Searching among crystals that contain silicon for a given band gap

This section searches 9 crystals that contain silicon for a crystal with a band gap of 4.61 eV, to within 0.20 eV. Each candidate in turn is calculated in VASP with G0W0@PBE. Before these calculations, all structures were relaxed with r2SCAN.

The following table gives the mean atomic mass, known already, for all candidates.

| candidate | structure | mean atomic mass (u) |
|---|---|---|
| SiGe | wurtzite | 50 |
| SiGeO4 | I-4 | 27 |
| Si5Ge | P2_1/m | 36 |
| ZrSi2GeO8 | P-1 | 29 |
| Si2GeSnO8 | C2 | 31 |
| Ru4Si3Ge | R3 | 70 |
| Si11Ge | C2 | 32 |
| Si3GeO8 | C2/m | 24 |
| SiSn3O8 | Immm | 43 |

Within crystals that contain silicon, earlier results show the band gap mostly falling as the mean atomic mass rises, so that a higher mean atomic mass points to a smaller band gap. This guides the selection. For SiGe, the first candidate, the calculation gives 0.90 eV. Below the target as it is, this result calls for a crystal with a lower mean atomic mass. The choice falls on Si11Ge, with 32 u, which gives 1.08 eV. This is too low, so a crystal with a lower mean atomic mass comes next: SiGeO4, with 27 u. It gives 7.99 eV. A straight line through the last two results puts the target at a mean atomic mass of about 29 u. Of the crystals left, ZrSi2GeO8 comes nearest, at 29 u, and gives 4.63 eV. Here the target of 4.61 eV is met, and the crystal in question has been found after four runs.